I looked for a crystal among 12 crystals of space group I4mm whose maximum zone-centre phonon frequency without LO shift is 330.17 cm⁻¹ to within 10.00 cm⁻¹, computing one at a time with PET-MAD-S 1.6 in UPET 0.3.1.

Each candidate's volume per atom, from earlier calculations:

```
candidate,volume per atom (Å³)
NbW2Si5Ge,13.953
VMoS5,30.131
CdIrSi3,16.174
HfWSe5,39.561
BaIn2AgIr,25.115
Sn4PbTe4Se,32.227
Rb2SnI4BrCl,39.620
Sc4Al2InN7,10.728
LaAl3Hg,21.607
LaAl3Cu,19.538
K2SnI4BrCl,38.312
CdSn4Te4Se,30.746
```

The choice uses a trend from earlier results for crystals of space group I4mm: where the volume per atom is larger, the maximum zone-centre phonon frequency without LO shift is mostly lower.

First up: K2SnI4BrCl, giving 275.06 cm⁻¹.

Fell short. Next, Sn4PbTe4Se, whose volume per atom is smaller at 32.227 Å³, gives 127.04 cm⁻¹.

That went against the rule of thumb: Sn4PbTe4Se is further from the target, so more than the volume per atom matters. As the value fell short of the target, LaAl3Hg, whose volume per atom is smaller at 21.607 Å³, was calculated next and gave 335.57 cm⁻¹.

This crystal fits, so the search stops.